Here the task is to find, among 11 crystals of three elements, a crystal with a band gap of 1.1 eV, within 0.1 eV. The band gap is calculated in FLEUR MaX-R8.1 with PBEsol, candidate by candidate. The mean atomic mass of each candidate is already known and is listed below.

```
candidate         structure  mean atomic mass (u)
Fe9Pd2Pt             P4/mmm                 75.88
InPtSn               P4/mmm                142.87
HgZnTe2                P3m1                130.29
FeNiPt2                P2/m                126.17
ZnGeO3                  R-3                 37.20
KZnSb                 P-6m2                 75.41
ScBiO3     cubic perovskite                 60.39
Al3Sb2P               I-4m2                 59.24
SrZrO3               I4/mcm                 45.37
Y3AlO6                   R3                 38.97
TiCoSb         half-Heusler                 76.19
```

Since earlier results for crystals of three elements mostly pair a higher mean atomic mass with a smaller band gap, the candidates are chosen accordingly.

1. For SrZrO3, the first candidate, the calculated band gap is 3.7 eV.
2. This is too high, so a crystal with a higher mean atomic mass comes next: HgZnTe2, with a mean atomic mass of 130.29 u. It gives 0.0 eV.
3. Too low a result calls for a lower mean atomic mass. The choice falls on FeNiPt2, whose mean atomic mass is 126.17 u, and it gives 0.0 eV.
4. This is too low, so a crystal with a lower mean atomic mass comes next: TiCoSb, with a mean atomic mass of 76.19 u. It gives 1.1 eV.

It is thus the crystal that was looked for.